Target density: a search through crystals of space group P6_3/mmc

Which of 9 crystals of space group P6_3/mmc reaches a density of 1.57 g/cm³? A deviation of up to 0.30 g/cm³ is accepted. The candidates are calculated one after the other, using PBE+D3(BJ) in the unnamed code. The following table gives each candidate with its mean atomic mass, known beforehand.

```
candidate,mean atomic mass (u)
Ti3Al,42.6
MoS2,53.4
Ca,40.1
Rh,102.9
MoSe2,84.6
GaSe,74.3
Na,23.0
Zr,91.2
MoTe2,117.0
```

Earlier results for crystals of space group P6_3/mmc show a trend. Those with a higher mean atomic mass mostly have a higher density. This guides the choice of candidates.

1. The search starts with Rh. The calculated density is 12.50 g/cm³.
2. Too high. The next pick is Na, whose mean atomic mass is lower, at 23.0 u. It gives 1.12 g/cm³.
3. The last result is too low. A crystal with a higher mean atomic mass is next. This is Ca, with a mean atomic mass of 40.1 u. It gives 1.65 g/cm³.

Its value meets the target of 1.57 g/cm³ within the tolerance. The search stops with this crystal.